We search 12 crystals that contain platinum for a Young's modulus of 65.58 GPa, within 5.00 GPa. Candidates are calculated one by one with SevenNet-l3i5 in SevenNet 0.13.0.

We already know the formation energies from earlier calculations. They are:

| candidate | structure | formation energy (eV/atom) |
|---|---|---|
| MgHf4Pt | C2/m | -0.36 |
| FeCo2Pt | Cm | -0.08 |
| Fe2Ni2Pd3Pt | Pmm2 | -0.10 |
| Cu2PtRh | R3m | -0.02 |
| Fe4CoNiPt2 | Pmmm | -0.21 |
| Pt2SiGe | P2_1/m | -0.60 |
| Sr2PtSeO6 | C2/m | -1.53 |
| MnCoPd3Pt3 | P-4m2 | -0.18 |
| Ni3PtGe4 | Pm | -0.37 |
| V6FePt | Pm-3 | -0.29 |
| CoNi2PtSi4 | Pm | -0.57 |
| NiPt2Sn | P4/mmm | -0.39 |

Among crystals that contain platinum, those with a higher formation energy mostly have a higher Young's modulus, according to earlier results. The search follows this.

The first candidate is Cu2PtRh. Its Young's modulus comes out as 164.82 GPa.

This lies above the target. We move to a lower formation energy and pick CoNi2PtSi4 (-0.57 eV/atom). It gives 136.78 GPa.

That is too high. So we take a crystal with a lower formation energy: Sr2PtSeO6, at -1.53 eV/atom. It gives 62.53 GPa.

The target was 65.58 GPa, and this crystal meets it. We stop after three runs.